For MgZn2CdO4 (P3m1), we ask which biaxial strain in the (11-20) plane gives a minimum direct gap of 0.492 eV, with a tolerance of 0.005 eV, and answer it with WC runs in SIESTA 5.4.2. Structural relaxation was done separately, with PBE. Runs can be performed at 0, +0.75, +1.5 and +2.25 %, but not at any intermediate setting.

At +1.5 %, the first result is 0.421 eV.

The result falls short of the target, and with one point the direction is unclear. At +0.75 % we obtain 0.457 eV.

A linear estimate from the last two results points to about +0.02 %, so we run at 0 % and obtain 0.490 eV.

This is within the tolerance, so the search ends here after three runs.